Target: a substitution energy of 1.090 eV, within 0.200 eV. Candidates: 10 point defects in crystals that contain gallium. Each is calculated in turn with SevenNet-0+D3(BJ) in SevenNet.

Earlier calculations give the change in volume per atom for every candidate. The table lists them.

| candidate | crystal structure | defect | change in volume (%) |
|---|---|---|---|
| Ga4As3P | R3m | Si-doped, −0.5% biaxial strain in the (0001) plane, cell of 32 atoms | -0.427 |
| Al2GaSb3 | I-4m2 | Ge-doped, cell of 30 atoms | -1.294 |
| GaAl3N4 | Pm | C-doped, cell of 32 atoms | 0.965 |
| GaInP2 | Cm | Fe-doped, cell of 32 atoms | -1.951 |
| Al4Ga4Sb5As3 | Cm | P-doped, cell of 32 atoms | -2.523 |
| Al5GaAs6 | P3m1 | In-doped, cell of 36 atoms | 1.188 |
| GaIn3Te2Se2 | P3m1 | P-doped, cell of 32 atoms | -1.177 |
| AlGaIn2N4 | I-4 | Sn-doped, cell of 32 atoms | -0.175 |
| Al3Ga2InN6 | P3m1 | Pb-doped, cell of 36 atoms | 3.249 |
| GaS | P6_3/mmc | Se-doped, cell of 32 atoms | 0.939 |

The choice of candidates relies on earlier results for point defects in crystals that contain gallium. There, the substitution energy mostly rises with the change in volume per atom. Those with a larger change in volume per atom mostly have a higher substitution energy. Run 1: P-doped Al4Ga4Sb5As3. Result: -0.719 eV. The result falls short. The search moves to a larger change in volume per atom. The candidate is P-doped GaIn3Te2Se2, at -1.177 %. The result is 0.996 eV. This crystal is the one sought. The search ends after two runs.